### Search among crystals of four elements for a given Young's modulus

Which of 15 crystals of four elements has a Young's modulus within 10.00 GPa of 90.72 GPa? Candidates are calculated one by one with PET-MAD-S 1.6+D3(BJ) in UPET 0.3.1.

The table lists the mean nearest-neighbour distance of each candidate, taken from earlier calculations.

| candidate | structure | mean nearest-neighbour distance (Å) |
|---|---|---|
| YSc2InN4 | R3m | 2.288 |
| CaAlSbO | P6_3mc | 2.136 |
| GaBAsN | P-6m2 | 1.886 |
| Sr2InSbN4 | C2/m | 2.309 |
| Al3GaAs3P | R3m | 2.413 |
| AlIn2As2P | Cm | 2.452 |
| Zn3Be2SeS4 | R3m | 2.198 |
| Bi4Se3SI4 | Pm | 2.868 |
| YScInN3 | I4mm | 2.249 |
| Ca2Mg4Bi3Sb | Cm | 2.953 |
| Si4GeSnN8 | Pm | 1.755 |
| ZrHfSn2S8 | C2/m | 2.553 |
| Sc2InBiTe6 | Pm | 2.904 |
| Cd2Hg2SeS3 | Pmm2 | 2.557 |
| ScBi2SbTe6 | Cm | 2.969 |

The candidates are crystals of four elements. For such crystals of four elements, earlier results link a larger mean nearest-neighbour distance with a lower Young's modulus in most cases. The choice relies on this link. Ca2Mg4Bi3Sb is calculated first and gives 61.09 GPa. To bring the value up, Bi4Se3SI4 is calculated next, with a smaller mean nearest-neighbour distance of 2.868 Å. It yields 23.23 GPa. For Bi4Se3SI4, the result departs from the rule of thumb and moves away from the target. Factors besides mean nearest-neighbour distance play a role here. The search proceeds. To bring the value up, Cd2Hg2SeS3 is calculated next, with a smaller mean nearest-neighbour distance of 2.557 Å. It yields 34.90 GPa. Below target. Next is Sr2InSbN4, chosen for its smaller mean nearest-neighbour distance (2.309 Å), with the result 196.34 GPa. Fitting a straight line to the last two points gives a target mean nearest-neighbour distance near 2.471 Å. AlIn2As2P, with 2.452 Å, is the nearest candidate left and gives 81.52 GPa. The result matches the target of 90.72 GPa within the tolerance, so this crystal is the one sought.